We search for the biaxial strain in its plane at which the minimum direct gap of WS2 (single layer) reaches 2.321 eV within 0.030 eV, computing each run with GFN1-xTB in tblite 0.8.0. Runs are possible only at -2, -1, 0, +1 and +2 %, and the search therefore stays within this set.

Starting at 0 %, we find 2.159 eV. Too low. A single run gives no direction, so we add a run at +2 %, which yields 1.837 eV. Drawing a straight line through the last two results, we expect the target at about −1.0 %. The run at −1 %, the nearest setting, yields 2.341 eV. This is close enough to the target of 2.321 eV, and the protocol ends after three runs.

Below we list the runs described so far, one row per run, in order of execution.

```
strain (%),minimum direct gap (eV)
0,2.159
2,1.837
-1,2.341
```